Tuning the minimum direct gap of ScAl2Ga3N6 (P31m) through the biaxial strain in the (0001) plane

Which biaxial strain in the (0001) plane brings the minimum direct gap of ScAl2Ga3N6 (P31m) to 2.72 eV, give or take 0.02 eV? Runs with PBEsol in VASP 6.6.1 settle it. The available runs cover -0.5, 0, +0.5 and +1 % and nothing in between.

The search opens at +1 %, where the result is 2.51 eV. With the first run at an extreme setting already falling short, the search can move in one direction only. It continues with 0 % and obtains 2.73 eV. With the target reached within the tolerance, no further runs are needed. In total the search took two runs.